### Locating the strain along a shortest lattice vector under uniaxial stress at which Bi3AsSe6 (single layer) attains a given film height

At what strain along a shortest lattice vector under uniaxial stress does the film height of Bi3AsSe6 (single layer) reach 6.88 Å, within 0.01 Å? We answer this with PBE calculations in GPAW. Runs are limited to 0, +1.2, +2.4 and +4.8 %, and no intermediate settings are available.

A first calculation is made at 0 % and gives 7.00 Å.
At the extreme setting used first, the value was too high. Settings on one side are therefore the only ones left, and +2.4 % was tried next. It gave 6.94 Å.
The last two results define a straight line that meets the target at about +4.8 %. At +4.8 %, the nearest setting available, the value is 6.88 Å.
This lies within the tolerance, and the search is complete after three runs in total.

The table below gives the complete set of runs described here, in chronological order.

| strain (%) | height (Å) |
|---|---|
| 0 | 7.00 |
| 2.4 | 6.94 |
| 4.8 | 6.88 |